To find the pressure at which MgSiO3 (Cm) has a density of 3.52 g/cm³ (within 0.01 g/cm³), calculations were run with PBEsol using VASP 6.6.1. The data set contains runs for 0, 2.5, 5 and 10 GPa, and for no other settings.

The search starts at 0 GPa, where the result is 3.37 g/cm³.

Because pressure raises the density, a value that is too low tells us which side to search next. The next setting is 5 GPa, with a result of 3.52 g/cm³. Since this falls within the tolerance, the search is complete.